The question is which of 11 crystals that contain phosphorus reaches a minimum direct gap of 0.832 eV, to within 0.100 eV. Each candidate is calculated separately with r2SCAN, using Quantum ESPRESSO 7.5. The structures used here are not relaxed with the same method. They were relaxed earlier with PBEsol. For every candidate, the mean atomic mass is already known. It is listed in the table below.

| candidate | structure | mean atomic mass (u) |
|---|---|---|
| Li3P | P6_3/mmc | 13 |
| BaPS3 | P2_1/c | 53 |
| BaPO3 | P2_1/c | 43 |
| Cs2SiP2 | Ibam | 71 |
| SrLiP | P6_3/mmc | 42 |
| CdHgPBr | Pmm2 | 106 |
| Ba3PN | Pm-3m | 91 |
| BaMg2P2 | P-3m1 | 50 |
| Ca3PH3 | Pm-3m | 22 |
| SrAgP | P6_3/mmc | 75 |
| RuP2 | Pnnm | 54 |

The choice is guided by earlier results for crystals that contain phosphorus. In these, the crystals with a higher mean atomic mass mostly have a smaller minimum direct gap.

The first calculation is for BaMg2P2 and gives 2.125 eV. The result is above the target. The next choice is a crystal with a higher mean atomic mass: Cs2SiP2, at 71 u. It gives 1.911 eV. To lower the result, we choose a higher mean atomic mass. The candidate Ba3PN (91 u) gives 0.173 eV. From the last two results, a straight line points to a mean atomic mass near 83 u. SrAgP is nearest among those left, with 75 u, and gives 0.587 eV. The search stops after four runs without a result. According to the results so far and the guiding rule, the mean atomic mass of the wanted crystal should lie between 71 u and 75 u. No candidate left untried lies within this interval. The closest value came from SrAgP: 0.587 eV.